This section identifies which of 10 crystals that contain carbon has a Young's modulus of 88 GPa, within 10 GPa. We calculated candidates one by one with MACE-MPA-0 in MACE.

We list below the formation energy of each candidate. The values come from earlier calculations.

```
candidate    structure  formation energy (eV/atom)
Si4Sn5C3            Cm                       0.403
Mn3In2Ru3C2       P4mm                       0.021
VC           rock salt                      -0.450
HfV4CN4            R3m                      -1.057
Hf2RuC        P6_3/mmc                      -0.637
AlGa7C2O8           P1                      -1.528
CuTeCN             R3m                       0.244
Nb4WC2N3         P-6m2                      -0.680
Si2Ge2SnC         P3m1                       0.280
TaAlSiC            R3m                      -0.174
```

We guided the choice by a trend seen in earlier results for crystals that contain carbon. Those with a higher formation energy mostly show a lower Young's modulus.

For Hf2RuC, the first candidate, the Young's modulus is 192 GPa. The value is too high. The next candidate, TaAlSiC, has a higher formation energy of -0.174 eV/atom and gives 82 GPa. Its value matches 88 GPa within the tolerance, so this crystal is the one we looked for.